Using GPAW 26.7.0 with PBEsol, we search for the pressure at which the volume per atom of MgZn3S4 (Pm-3m) equals 15.798 Å³ to within 0.070 Å³. We are restricted here to a fixed set of settings, namely 0, 2.5, 5, 7.5 and 10 GPa.

Our starting point is 0 GPa. There the result is 16.186 Å³. We know that pressure lowers the volume per atom. With the current value too high, this points to 2.5 GPa as the next setting, and the run there gives 15.784 Å³. That lies close enough to the target of 15.798 Å³, and the search is complete after two runs. By interpolation between the runs, the exact value 15.798 Å³ corresponds to about 2.41 GPa.